# A search among crystals that contain nitrogen for a chosen elastic constant C11

I searched 12 crystals that contain nitrogen for an elastic constant C11 of 634.93 GPa, allowing 30.00 GPa. The calculations were made with AM05 in SIESTA, one candidate after another. For each candidate, the formation energy has been calculated previously and is given in the following table.

| candidate | structure | formation energy (eV/atom) |
|---|---|---|
| NbN | rock salt | -1.29 |
| SrGeN2 | P4/nmm | -0.58 |
| Y3InN | Pm-3m | -1.17 |
| HfN | rock salt | -2.06 |
| TaN | WC type | -1.47 |
| Li2GeN2 | I4/mmm | -0.17 |
| SrMg2N2 | P4mm | -0.78 |
| YGaN2 | P-4m2 | -0.97 |
| Li2SiN2 | I4/mmm | -0.41 |
| WN | WC type | -0.39 |
| MgZr2N3Cl | P4/mmm | -1.65 |
| ZrN | rock salt | -2.09 |

In earlier results for crystals that contain nitrogen, the formation energies and elastic constants C11 mostly move in opposite directions, a higher formation energy going with a lower elastic constant C11. I used this when choosing among the candidates. The first candidate was SrMg2N2, for which the elastic constant C11 came out as 175.95 GPa. As the value was too low, I moved to HfN, whose formation energy of -2.06 eV/atom is lower. It gave 629.19 GPa. The search can stop here, as this crystal matches the target value, 634.93 GPa.